### The effective electron mass of crystals of four elements compared with a target value

Which of 16 crystals of four elements has an effective electron mass of 0.78 mₑ, within 0.03 mₑ? The effective electron mass is calculated with PBEsol in VASP, one candidate at a time. The table below lists the band gap of each candidate, taken from earlier calculations.

| candidate | band gap (eV) |
|---|---|
| CsKMgSe2 (P-4m2) | 1.491 |
| ZnIn2SeS3 (Cm) | 1.199 |
| BaSn2PbS4 (C2/m) | 0.701 |
| In2CdSe3S (P1) | 0.968 |
| AlGaInP3 (Pmm2) | 1.213 |
| Zn5CdSe4S2 (R3) | 1.156 |
| Mg3CdSeS3 (Pmm2) | 1.968 |
| Mg2Cd2Te3S (Pmm2) | 1.056 |
| Mg2HgTe2S (P3m1) | 0.616 |
| Hf2ZnHgO6 (R32) | 1.865 |
| Lu2TaNbO8 (I-4m2) | 4.186 |
| Al4Bi2SbP (I-42m) | 0.516 |
| ZrHf2SiO8 (C222) | 3.966 |
| Li3GaIn2O6 (C2/m) | 2.652 |
| CsLaSn2O6 (I-42m) | 0.982 |
| Sc3Zn2GaO8 (R-3m) | 2.914 |

Earlier data on crystals of four elements show a tendency that helps here. Those with a larger band gap mostly also have a larger effective electron mass, and the next candidate is chosen accordingly.

First calculated is Sc3Zn2GaO8, and the result is 0.32 mₑ. That is too low, so the next candidate has a larger band gap: Lu2TaNbO8, with 4.186 eV. It gives 0.76 mₑ. That is within the tolerance of the target, and this crystal is the one we wanted.